**A crystal of the required electron affinity among films that contain aluminium**

The target was an electron affinity of 2.672 eV, with a tolerance of 0.060 eV, and the candidates were 10 films that contain aluminium. Each run used PW91 in SIESTA and covered a single candidate. The calculations started from structures that had been relaxed with PBEsol.

Earlier calculations had given the band gap for every candidate. These values are collected in the following table.

| candidate | crystal structure | film | band gap (eV) |
|---|---|---|---|
| Al2GaIn2As5(010) | Cm | 4.1 Å | 1.8 |
| YAlO3(100) | Pnma | 10.7 Å | 3.6 |
| LiAlO2(001) | P4_12_12 | 6.3 Å | 3.9 |
| AlGaSi2O7(001) | – | 9 Å, Ga at the surface | 4.2 |
| AlGaS3(010) | C2/m | 7.2 Å | 1.1 |
| Al5Ga2N7(110) | – | 11 Å, Ga at the surface | 2.5 |
| ScAlSi2O7(001) | – | 9 Å, Sc at the surface | 2.7 |
| AlIn2N3(100) | Cmc2_1 | 5.1 Å | 0.4 |
| AlIn2P3(100) | I-4m2 | 8.1 Å | 1.3 |
| AlGa2P2N(100) | Imm2 | 3.6 Å | 1.1 |

Among films that contain aluminium, earlier results showed that the electron affinity was mostly smaller where the band gap was larger. The search followed this trend. The search started with AlIn2P3(100). Its electron affinity was 3.947 eV. The last value exceeded the target, so Al5Ga2N7(110), with its larger band gap of 2.5 eV, was calculated next, giving 3.431 eV. Since the last result was too high, a candidate with a larger band gap was taken. For LiAlO2(001) (3.9 eV), 2.514 eV was obtained. A straight line through the last two results put the target at a band gap of about 3.7 eV. Of the remaining candidates, YAlO3(100) came nearest, at 3.6 eV, and gave 2.647 eV. The value was close enough to 2.672 eV, and the search stopped with this crystal.